The question was at which pressure the volume per atom of H3SeC4 (P2_1/c) would reach 10.88 Å³, within 0.09 Å³. Calculations with rVV10 in the unnamed plane-wave code were used to answer it. Calculations could be performed at 0, 1, 2, 3 and 4 GPa, and at these settings alone.

At 0 GPa, the first calculation yielded 12.02 Å³.

The current result was too high. As pressure lowers the volume per atom, the setting was moved to 2 GPa, where the value came out at 10.83 Å³.

Since the value was within the tolerance, the search concluded, having required two runs in all.